We want to know at which biaxial strain in the (001) plane the density of ScGaSiGeO7 (P1) comes to 4.489 g/cm³, give or take 0.008 g/cm³. The calculations were done with PBEsol in the unnamed plane-wave code. Keep in mind that we can run it at -3, -2, -1 and 0 %, and at no other setting.

I started at 0 %, which gave 4.375 g/cm³. Up to now the value is too low. It is known that stretching a crystal usually lowers its density. Following that, the search moves on to -2 %, where the result is 4.484 g/cm³. This result is close enough to 4.489 g/cm³, so no further runs are needed. The search took two runs in total.